Which of these 14 crystals that contain cadmium has an elastic constant C11 of 55.1 GPa, within 3.0 GPa? I calculate the elastic constant C11 one candidate at a time, with rVV10 in the unnamed plane-wave code. Each candidate's mean nearest-neighbour distance, taken from earlier calculations, is shown below.

| candidate | structure | mean nearest-neighbour distance (Å) |
|---|---|---|
| La2MnCdO6 | R-3 | 2.057 |
| CdI2 | R-3m | 3.043 |
| CdAsSe3 | R-3 | 2.470 |
| SrCdPF | P4/nmm | 2.622 |
| CdAu | CsCl type | 2.954 |
| CdSnS2 | P4/mmm | 2.853 |
| CdPbS2 | P4/mmm | 2.898 |
| CdGe2Cl6 | P-3m1 | 2.706 |
| CdGe2I6 | P-3m1 | 3.051 |
| CdI2 | P4_2/nmc | 2.846 |
| CaCdPF | P4/nmm | 2.555 |
| ZnCdC2N4 | R-3m | 1.503 |
| CdPbPF | P4/nmm | 2.659 |
| CdPSe3 | R-3 | 2.360 |

My choice follows earlier results for crystals that contain cadmium, in which the elastic constant C11 is mostly lower where the mean nearest-neighbour distance is larger.

1. First candidate: La2MnCdO6. Result: 222.1 GPa.
2. Too high. Moving to a larger mean nearest-neighbour distance, the next choice is CdGe2I6 (3.051 Å), which yields 39.7 GPa.
3. Linear estimate: the target lies near a mean nearest-neighbour distance of 2.967 Å. The closest remaining candidate is CdAu (2.954 Å), which gives 90.5 GPa.
4. A straight line through the last two results puts the target at a mean nearest-neighbour distance of about 3.022 Å. Of those left, CdI2 (R-3m) comes nearest, at 3.043 Å. It gives 41.7 GPa.

The search did not find the crystal. I expect its mean nearest-neighbour distance to be between 2.954 Å and 3.043 Å, given the results so far and the rule that guided the search. No untried candidate lies in that window. The nearest was CdI2 (R-3m), at 41.7 GPa.